The pressure at which the volume per atom of TaB2 (P6/mmm) equals 8.89 Å³, to within 0.01 Å³, is found by calculations in CP2K 2026.2 with PBE. The set of settings for which results can be obtained is limited to 0, 3, 6 and 9 GPa.

A first calculation at 3 GPa returns 9.06 Å³. The current result is too high. It is known that pressure lowers the volume per atom. The search therefore moves to 6 GPa, which yields 8.97 Å³. From the last two runs, a straight line puts the target near 8.7 GPa. Taking the closest setting, 9 GPa, gives 8.89 Å³. The deviation from the target 8.89 Å³ is within the tolerance. The search ends here.